# Finding the strain along [100] under uniaxial stress that gives HfGePb2N4 (Cm) the wanted density

In this exercise, the strain along [100] under uniaxial stress is varied until the density of HfGePb2N4 (Cm) lies within 0.007 g/cm³ of 8.828 g/cm³. The density is calculated with PBE in VASP. Runs can only be set up at the following settings: 0, +1, +2 and +3 %.

Starting at +1 %, the result is 8.874 g/cm³. So far the result is too high, and it is known that stretching a crystal usually lowers its density. The search therefore continues with +3 % and obtains 8.779 g/cm³.

Next, a linear estimate from the last two runs gives about +2.0 %, so the run is made at +2 %. It gives 8.827 g/cm³. That is close enough to 8.828 g/cm³ to lie within the tolerance, so the search stops after three runs.

For reference, here are the runs just described, listed in the order in which they were done.

```
strain (%),density (g/cm³)
1,8.874
3,8.779
2,8.827
```